The target is a volume per atom of 14.27 Å³ for Ni3PdGe4 (Pm), within 0.03 Å³. To find the pressure that gives it, runs with PET-OMat-S in UPET were made. Runs are restricted to 0, 1.5, 3, 4.5 and 6 GPa, and no intermediate settings can be computed.

The search begins at 6 GPa, which gives 13.82 Å³.
Because pressure lowers the volume per atom, a value that is too low calls for a move toward 3 GPa. The run there gives 14.10 Å³.
The last two runs, joined by a straight line, point to about 1.2 GPa. Taking the nearest setting, 1.5 GPa, gives 14.25 Å³.
This lies within the tolerance, and the search ends here.